Searching over share of Br replaced by I for a target volume per atom in CsPbBr3 (Pnma)

Using r2SCAN in VASP, I searched for the share of Br replaced by I that brings the volume per atom of CsPbBr3 (Pnma) to 38.4 Å³, within 0.4 Å³. The available settings are 0, 33.3, 50, 75 and 100 %. No runs are possible between or beyond these values.

I started at 50 %, which gave 42.9 Å³. The result lies above the target, but one run says nothing about the direction, so I added a run at 75 %. That gave 44.8 Å³. The last step went the wrong way, so I tried 33.3 %, on the other side. It gave 41.4 Å³. The value moved the right way, not far enough. At 0 %, further on, I got 38.5 Å³. Since this lies within the tolerance, no further runs were needed. The search took four runs in total.